Finding the pressure that gives YGa2InN4 (Pmmm) a target lattice parameter c

The aim of this search is to find the pressure at which the lattice parameter c of YGa2InN4 (Pmmm) reaches 6.30 Å, within 0.01 Å. Each run is a PET-MAD-S 1.6 calculation in UPET 0.3.1. Calculations are possible at 0, 5, 10 and 15 GPa. Settings in between these values are not covered.

At 0 GPa, the first calculation gives 6.34 Å.

A result that is too high can be corrected with a known relation, namely that pressure usually shortens the lattice parameters. Following it, the search continues at 5 GPa, which gives 6.30 Å.

This value matches 6.30 Å within the tolerance, which ends the search.